Among 8 crystals that contain scandium, we look for one whose minimum direct gap is 3.005 eV, allowing 0.050 eV. Each candidate's minimum direct gap is calculated in turn using LDA in CP2K 2026.2.

For reference, the table lists the mean nearest-neighbour distance of each candidate, taken from earlier calculations.

```
candidate         mean nearest-neighbour distance (Å)
Sc3InN4 (Pm-3m)                                 2.244
LaYSc2O6 (Cm)                                   2.080
ScAlCu2O4 (P2/m)                                1.859
NaScSe2 (R-3m)                                  2.738
Sc2Al2GaN5 (R3m)                                1.930
ScInN2 (I-42d)                                  2.093
ScAl2GaN4 (P3m1)                                1.912
Sc3Al2InN6 (C2)                                 2.099
```

Since earlier results for crystals that contain scandium show that a larger mean nearest-neighbour distance mostly comes with a smaller minimum direct gap, we choose the next candidate with this in mind.

We start with NaScSe2 and obtain a minimum direct gap of 1.855 eV. The result is too low, so we pick Sc3Al2InN6, which has a smaller mean nearest-neighbour distance of 2.099 Å. Its calculation gives 1.690 eV. With Sc3Al2InN6, the value moved away from the target instead of towards it, which shows that the mean nearest-neighbour distance is not the only factor. We continue the search. Since the result is below the target, we turn to a crystal with a smaller mean nearest-neighbour distance, namely ScAl2GaN4 (1.912 Å). It gives 3.025 eV. We have therefore found the crystal in question and can stop here.